## ZnCdSe2 (R3m): volume per atom against biaxial strain in the (0001) plane

For ZnCdSe2 (R3m), the volume per atom is to be brought to 27.7 Å³ within 0.1 Å³ by choosing the biaxial strain in the (0001) plane. Runs use SevenNet-l3i5 in SevenNet 0.13.0. Runs are possible only at 0, +1.5, +3 and +4.5 %.

A first run is made at 0 %. It gives 26.7 Å³.

+1.5 % is tried next because the value so far is too low and stretching a crystal usually gives it more volume. The result is 27.2 Å³.

On a linear estimate the target lies at about +3.0 %. The nearest setting that can be used is +3 %. It gives 27.7 Å³.

This is close enough, and the search ends.